Calculations with PET-MAD-S 1.6 in UPET 0.3.1 determine the pressure at which the density of CaZn2Sb2 (P-3m1) comes to 6.0 g/cm³, within 0.1 g/cm³. Runs can be performed at 0, 1.5, 3 and 6 GPa and at no other setting.

The search begins at 0 GPa, giving 5.4 g/cm³.

The current value is too low. It is known that pressure raises the density, so the search moves to 3 GPa and obtains 5.7 g/cm³.

The last two runs, joined by a straight line, reach the target at about 6.0 GPa. The run at 6 GPa, the nearest setting, yields 6.0 g/cm³.

The target 6.0 g/cm³ is met within the tolerance, which ends the search after three runs.

The following table collects each run described, in chronological order.

| pressure (GPa) | density (g/cm³) |
|---|---|
| 0 | 5.4 |
| 3 | 5.7 |
| 6 | 6.0 |